### Matching a given ionisation energy among films that contain gallium

This section searches 11 films that contain gallium for one whose ionisation energy is 7.218 eV, within 0.090 eV. Each candidate is calculated separately with SCAN in VASP. Before these calculations, the structures had been relaxed with PBE. The band gap of each candidate, known from earlier calculations, is listed in the following table.

| candidate | crystal structure | film | band gap (eV) |
|---|---|---|---|
| AlGa2As2P(010) | Imm2 | 6.0 Å | 0.50 |
| MgAlGaO4(11-20) | R3m | 6.3 Å | 2.95 |
| Ga2Ge2O7(001) | C2/c | 4.6 Å | 3.13 |
| Ga2In3Sb2As3(11-20) | R3m | 8.8 Å | 0.89 |
| GaInSbAs(11-20) | P3m1 | 8.7 Å | 1.10 |
| AlGa2Sb2As(100) | Imm2 | 6.4 Å | 0.15 |
| Ga2O3(0001) | – | 9 Å, Ga at the surface | 3.17 |
| GaAs(110) | zinc blende | 12.2 Å | 1.01 |
| CsGaS2(001) | C2/c | 13.8 Å | 3.00 |
| Al2Ga3As3P2(11-20) | R3m | 8.0 Å | 1.38 |
| AlGaPN(11-20) | P3m1 | 7.0 Å | 1.81 |

For films that contain gallium, a larger band gap has in earlier results usually been accompanied by a higher ionisation energy. The next candidate was selected accordingly. The first calculation, for AlGa2As2P(010), yields an ionisation energy of 5.393 eV. To raise the result, a candidate with a larger band gap is selected: MgAlGaO4(11-20) (2.95 eV), giving 6.457 eV. Since the result is too low, Ga2O3(0001) is chosen next for its larger band gap of 3.17 eV. Its calculated value is 7.228 eV. Its value lies within the tolerance, and it is thus the crystal sought.